Calculations with PBE0@PBE in GPAW are used to find which of 9 crystals that contain tin has a minimum direct gap of 1.780 eV to within 0.050 eV, treating one candidate at a time. Structural relaxation had been performed separately, with rev-vdW-DF2, before the values reported here were computed. For all candidates, the mean atomic mass is available beforehand, as listed below.

| candidate | structure | mean atomic mass (u) |
|---|---|---|
| ZrSnS4 | P3m1 | 56.4 |
| HfSnSeS3 | P3m1 | 78.7 |
| GeSn3O4 | Cm | 61.6 |
| GeSnTeSe | Pm | 99.5 |
| GeSnS2 | Pmc2_1 | 63.9 |
| CdSnS2 | P-6m2 | 73.8 |
| MgSn3O4 | P4mm | 55.6 |
| GeSnSe2 | Pmn2_1 | 87.3 |
| CdSnO2 | P4mm | 65.8 |

Earlier results for crystals that contain tin show that those with a higher mean atomic mass mostly have a smaller minimum direct gap. This guides the choice of candidates.

The first calculation concerns GeSnS2. Its minimum direct gap comes out at 2.155 eV. This is above the target, so a crystal with a higher mean atomic mass is taken next. The choice is CdSnS2, whose mean atomic mass is 73.8 u, and it gives 1.814 eV. This crystal is therefore the one sought, and the search ends here.